The aim here is to find the strain along [001] under uniaxial stress at which ScInN2 (P4/mmm) has a mean nearest-neighbour distance of 2.2633 Å, give or take 0.0008 Å. Each run uses PBEsol in the unnamed code. The available settings are limited to 0, +1, +2 and +3 %.

The search opens with a run at 0 %. The result is 2.2746 Å. Run one used an extreme setting, and its value was too high. That leaves settings on one side only, and +2 % comes next, giving 2.2629 Å. That falls within tolerance, which finishes the search in two runs. An interpolation between the runs puts the exact value of 2.2633 Å at about +1.93 %.